The question considered here is at which strain along [010] under uniaxial stress the volume per atom of Ti3VO8 (Immm) reaches 10.678 Å³, to within 0.006 Å³. It is answered by calculations with CHGNet 0.3.0 in the chgnet package. The available settings are restricted to -1, -0.5, 0, +0.5 and +1 %, and no intermediate values can be computed.

A first calculation at -0.5 % yields 10.583 Å³. The next run uses 0 % and gives 10.611 Å³. This setting was chosen because the value so far was too low, and stretching a crystal usually gives it more volume. A linear estimate from the last two results places the target near +1.20 %. The run is therefore made at +1 %, the closest setting available, and yields 10.679 Å³. This value lies within the tolerance, so no further runs are needed.